Among 15 crystals of four elements, a crystal is sought whose minimum direct gap is 1.2 eV, within 0.1 eV. Each candidate is calculated in turn with PBEsol, using the unnamed plane-wave code.

From earlier calculations, the candidates have the following values of formation energy.

| candidate | structure | formation energy (eV/atom) |
|---|---|---|
| LuYSi2O7 | C2 | −3.290 |
| Zn2Pb2SeS3 | P3m1 | −0.494 |
| BaSrZr2O6 | R3m | −3.350 |
| Mg2Zn2CdSe5 | Imm2 | −0.855 |
| SrCd2AsP | P4mm | −0.470 |
| ZrHfPb2O6 | Fm-3m | −2.507 |
| CaGaAsO | P6_3mc | −1.637 |
| Zn5PbTe5S | P3m1 | −0.357 |
| Zr2AuIrSn2 | R3m | −0.776 |
| Al4GaAsP4 | R3m | −0.510 |
| Al2Ga3InN6 | P3m1 | −0.727 |
| Ga2InBN4 | P3m1 | −0.234 |
| MgZn5Te5S | P3m1 | −0.485 |
| BaCe2SnO6 | R3 | −2.801 |
| ZrTiCo2Bi2 | P-4m2 | −0.411 |

Among crystals of four elements, a higher formation energy has in earlier results mostly gone with a smaller minimum direct gap. The search makes use of this.

The search begins with Al4GaAsP4. Its minimum direct gap is calculated as 1.8 eV. The result exceeds the target, so the search turns to a higher formation energy. With Zn5PbTe5S, whose formation energy is −0.357 eV/atom, the value is 0.5 eV. As the value is below the target, Zn2Pb2SeS3 is tried next, having a lower formation energy (−0.494 eV/atom). It yields 1.2 eV. The crystal therefore meets the requirement, and the search stops after three runs.